# The thickness of a film with (110) faces at which LiPd (CsCl type) attains a chosen density of states near the Fermi level

We ask at which thickness of a film with (110) faces the density of states near the Fermi level of LiPd (CsCl type) reaches 0.471 states/eV per atom, within 0.005 states/eV per atom, and answer this with PBEsol calculations in Quantum ESPRESSO 7.5. Runs are available at 4.2, 6.2, 8.3 and 10.4 Å and at no other settings.

At 10.4 Å, the starting point, the result is 0.366 states/eV per atom. Because the first run was already at a limit of the range and came out too low, the remaining choices all fall on one side. 8.3 Å was next in line and produced 0.377 states/eV per atom. The result moved toward the target without reaching it, so the next run goes further, to 6.2 Å. It yields 0.388 states/eV per atom. The direction was right, but the step was too small. A run at 4.2 Å gives 0.473 states/eV per atom. This meets the target of 0.471 states/eV per atom within the tolerance, which concludes the search.